The Young's modulus of crystals of three elements and the search for a wanted value

Among 14 crystals of three elements, we look for one whose Young's modulus comes to 110 GPa within 6 GPa, calculating the Young's modulus with PBEsol in GPAW 26.7.0 for one candidate after another.

The volume per atom of each candidate is already known from earlier calculations and is listed in the following table.

| candidate | structure | volume per atom (Å³) |
|---|---|---|
| Sr3BiP | Pm-3m | 37.1 |
| Mg2GeO4 | I-42d | 12.2 |
| AlGa3Sb4 | P-43m | 28.7 |
| Si3Ge2C | Cmc2_1 | 16.8 |
| Ga2SbAs | Pmn2_1 | 25.7 |
| Lu2CdS4 | spinel | 23.5 |
| ZrGaCo2 | Heusler | 13.4 |
| Ca4As2O | I4/mmm | 22.2 |
| Nb6As5P | C2 | 16.9 |
| BeHgS2 | P3m1 | 19.3 |
| HfSO | P2_13 | 15.1 |
| BaSrPb4 | P2/m | 35.1 |
| ZrSnO3 | cubic perovskite | 14.0 |
| SrPb3F8 | Pm-3m | 16.8 |

Earlier results for crystals of three elements show that those with a larger volume per atom mostly have a lower Young's modulus. This guides the choice among the candidates. We begin with BaSrPb4, for which the calculation gives 42 GPa. Since the result falls short of the target, we turn to a smaller volume per atom and take Ga2SbAs, with 25.7 Å³, which gives 87 GPa. The last two results, read as a straight line, place the target at a volume per atom of about 20.9 Å³. This points to Ca4As2O, the nearest of the remaining candidates at 22.2 Å³, which gives 106 GPa. This meets the target 110 GPa within the tolerance, and the search among the crystals concludes after three runs.